The task is to find the biaxial strain in the plane normal to [001] at which the shortest interatomic distance of HgS (zinc blende) reaches 2.533 Å, within 0.001 Å. We answer it with PBEsol calculations in the unnamed plane-wave code. Here the available settings are -3, -2.5, -1.5, -1, -0.5, 0, +0.5, +1, +1.5, +2, +2.5 and +3 %, and results exist for no others.

A first calculation at +3 % yields 2.557 Å.

We know that stretching a crystal usually moves its atoms apart. With the value so far too high, this tells us to continue with +1.5 %, and that run yields 2.550 Å.

On a straight line through the last two points, the target lies at about −2.14 %. The closest setting we can use is −2.5 %, and there the result is 2.535 Å.

A straight line through the last two runs reaches the target at about −3.03 %. The nearest available setting is −3 %, which gives 2.533 Å.

This is within the tolerance, so the search ends here after four runs.